The aim is to find a crystal among 13 crystals of space group P6/mmm whose density is 6.88 g/cm³, accurate to 0.50 g/cm³. Candidates are run one at a time with r2SCAN in the unnamed plane-wave code. The following table lists the candidates together with their mean atomic mass, known beforehand.

```json
[
  {"candidate": "Pt", "mean atomic mass (u)": 195.08},
  {"candidate": "As2Se", "mean atomic mass (u)": 76.27},
  {"candidate": "TaN", "mean atomic mass (u)": 97.48},
  {"candidate": "InP", "mean atomic mass (u)": 72.90},
  {"candidate": "YbB2", "mean atomic mass (u)": 64.89},
  {"candidate": "SnP2", "mean atomic mass (u)": 60.22},
  {"candidate": "Fe", "mean atomic mass (u)": 55.84},
  {"candidate": "Hf2Si", "mean atomic mass (u)": 128.35},
  {"candidate": "Cd2Ru", "mean atomic mass (u)": 108.63},
  {"candidate": "MgB2", "mean atomic mass (u)": 15.31},
  {"candidate": "Hg", "mean atomic mass (u)": 200.59},
  {"candidate": "KIr", "mean atomic mass (u)": 115.66},
  {"candidate": "W", "mean atomic mass (u)": 183.84}
]
```

Among crystals of space group P6/mmm, a higher mean atomic mass has mostly gone with a higher density in earlier results. We use this to choose the next candidate.

1. The search begins with SnP2, giving 5.02 g/cm³.
2. This is below the target, so we move to a crystal with a higher mean atomic mass, namely As2Se (76.27 u), which gives 6.23 g/cm³.
3. Too low, then, so we look for a higher mean atomic mass and pick TaN (97.48 u). The result is 14.06 g/cm³.

Outcome: no match. The mean atomic mass being sought should lie between 76.27 u and 97.48 u, judging by the results and the rule behind the search, yet no untried candidate has a mean atomic mass in that interval. The best we managed was 6.23 g/cm³, for As2Se.